# The density across crystals of space group R3m and the search for a target value

Which of 12 crystals of space group R3m has a density of 8.624 g/cm³, within 0.100 g/cm³? The density is calculated for one candidate at a time with PBE in Quantum ESPRESSO.

Each candidate's mean atomic mass is available beforehand and is shown below.

```
candidate    mean atomic mass (u)
Ga2BiP                      94.85
MgRhP2                      47.29
Zn3Sn2O5                    51.36
AlGa2In2As5                 77.07
Si3Ge2                      45.90
Nb3V3Ru2                    79.21
GaIn4N5                     59.90
AlSbP2                      52.67
Si4Ge5Sn                    59.42
BaSrTi2O6                   41.67
Be2Cd3S5                    51.56
LiCuBrCl                    46.46
```

Earlier results for crystals of space group R3m show that those with a higher mean atomic mass mostly have a higher density. This tendency guides the choice among the candidates.

The search begins with GaIn4N5. Its density is 6.563 g/cm³.

This is too low, so a crystal with a higher mean atomic mass comes next: Nb3V3Ru2, whose mean atomic mass is 79.21 u. It gives 8.666 g/cm³.

This value agrees with the target of 8.624 g/cm³ within the tolerance, so this crystal is the one looked for.